Locating the wanted maximum zone-centre phonon frequency without LO shift among crystals that contain tellurium

The search covers 9 crystals that contain tellurium and looks for a maximum zone-centre phonon frequency without LO shift of 362.6 cm⁻¹ within 10.0 cm⁻¹. Each candidate is calculated in turn with MACE-MPA-0 in MACE 0.3.16.

The table lists the mean nearest-neighbour distance for each candidate, taken from earlier calculations.

| candidate | mean nearest-neighbour distance (Å) |
|---|---|
| Be4TeS7 (F-43m) | 2.130 |
| CsLiTe2 (P6_3/mmc) | 3.157 |
| ZrTe (NiAs type) | 2.915 |
| Al2CuAgTe4 (I-42m) | 2.645 |
| BaTiTeO2 (I4mm) | 2.355 |
| V2Te3 (R-3) | 2.750 |
| Zn2AlAgTe4 (I-42m) | 2.685 |
| GePb3TeSe3 (Cm) | 2.854 |
| Mg3Zn4CdTe8 (Pm) | 2.733 |

In earlier results on crystals that contain tellurium, mean nearest-neighbour distances and maximum zone-centre phonon frequencies without LO shift mostly move in opposite directions, a larger mean nearest-neighbour distance going with a lower maximum zone-centre phonon frequency without LO shift. The search relies on this.

GePb3TeSe3 comes first and gives 159.0 cm⁻¹.

Next, with a smaller mean nearest-neighbour distance: BaTiTeO2 (2.355 Å), giving 436.8 cm⁻¹.

Since the value is too high, the next candidate is Al2CuAgTe4, whose mean nearest-neighbour distance is larger (2.645 Å). Result: 294.8 cm⁻¹.

The search ended without a match. Based on the results so far and the search rule, the wanted crystal should have a mean nearest-neighbour distance between 2.355 Å and 2.645 Å, but no untried candidate falls in that range. The closest result was that of Al2CuAgTe4, at 294.8 cm⁻¹.